For IrSn (NiAs type), we vary the biaxial strain in the (0001) plane and calculate the in-plane stress with PET-OMat-S in UPET until it meets 2.27 GPa, within 0.30 GPa. The available runs cover -1.6, -0.8, +0.8 and +1.6 % and no other settings.

The search begins at -1.6 %, with a result of -4.19 GPa. The current result is too low, and more stretching needs more tensile stress. The next run therefore uses -0.8 % and yields -1.95 GPa.

A linear estimate from the last two runs puts the target near +0.71 %. We run at +0.8 %, the closest available setting, and obtain 1.58 GPa. The result moves toward the target but falls short, so we continue to +1.6 % and obtain 2.92 GPa. Between +0.8 % and +1.6 % there is no further setting, and the target of 2.27 GPa sits between their results. Neither is within the tolerance. The search reports +1.6 % as the closest, at 2.92 GPa, and estimates by a straight line that the target lies near +1.21 %.